Picking one of the crystals that contain silicon by its maximum zone-centre phonon frequency without LO shift

To find which of 12 crystals that contain silicon had a maximum zone-centre phonon frequency without LO shift of 332.37 cm⁻¹ (tolerance 30.00 cm⁻¹), I calculated the maximum zone-centre phonon frequency without LO shift candidate by candidate using UPET 0.3.1 with PET-MAD-S 1.6+D3(BJ). Values of mean nearest-neighbour distance for all candidates were available from earlier calculations, as follows:

```
candidate      structure  mean nearest-neighbour distance (Å)
Si4GeSnN8             Pm                               1.7552
ZrSiC2               R3m                               1.9667
Si3SnC4             P3m1                               1.9022
BeCu2SiSeS3           Cm                               2.1768
ZrSiC2            P6_3mc                               1.9498
HfSiC2              P3m1                               1.9717
Si3Ge3N8            R-3m                               1.8706
Si3Ge3N8              C2                               1.7534
SrSiAs2            I-42d                               2.5338
SiBPN4                R3                               1.4930
CdAg2SiTe4         I-42m                               2.6304
SiSn         zinc blende                               2.5988
```

I relied on a trend seen in earlier results for crystals that contain silicon: a larger mean nearest-neighbour distance mostly came with a lower maximum zone-centre phonon frequency without LO shift. First I calculated HfSiC2. Its maximum zone-centre phonon frequency without LO shift was 873.92 cm⁻¹. Since the value was too high, I went for SiSn, with a larger mean nearest-neighbour distance of 2.5988 Å. It came out at 342.56 cm⁻¹. With 342.56 cm⁻¹, SiSn met the target, and I stopped there after two runs.